# The pressure at which ZrTi2VSi4 (Pmmm) reaches a chosen lattice parameter c

Using PBEsol in VASP, we calculate the lattice parameter c of ZrTi2VSi4 (Pmmm) at several values of the pressure until it reaches 7.529 Å, within 0.008 Å. Calculations are available only at 0, 5, 10 and 20 GPa, so the answer has to be chosen from among these settings.

The first run, at 0 GPa, gives 7.583 Å.

The result up to now is too high. It is known that pressure usually shortens the lattice parameters, so the setting should be changed in that sense, and we therefore try 5 GPa, obtaining 7.543 Å.

The last step went the right way but not far enough, so the next run is at 10 GPa, further on. It gives 7.504 Å.

The search therefore stops without success. The results for 5 GPa and 10 GPa, two neighbouring settings, enclose 7.529 Å, but neither is within the tolerance. We report 5 GPa as the closest, with 7.543 Å, and note that a straight line between the two results reaches the target at about 6.8 GPa.